Runs with vdW-DF-cx in SIESTA 5.4.2 are used to find the biaxial strain in its plane at which TiSe2 (single layer) reaches a minimum optical phonon frequency of 131 cm⁻¹. A deviation of up to 1 cm⁻¹ is accepted. The runs are limited to -3, -1.5, 0 and +1.5 %.

At 0 %, the first run yields 105 cm⁻¹.

This lies below the target. A second run at +1.5 % should show which way to go. It yields 103 cm⁻¹.

Wrong direction. The next run goes to the other side, at -3 %, and yields 132 cm⁻¹.

The result lies within the tolerance. No further runs are needed.

The table below lists all runs in the order they were made.

```
strain (%)  min. optical phonon at Γ (cm⁻¹)
0                                       105
1.5                                     103
-3                                      132
```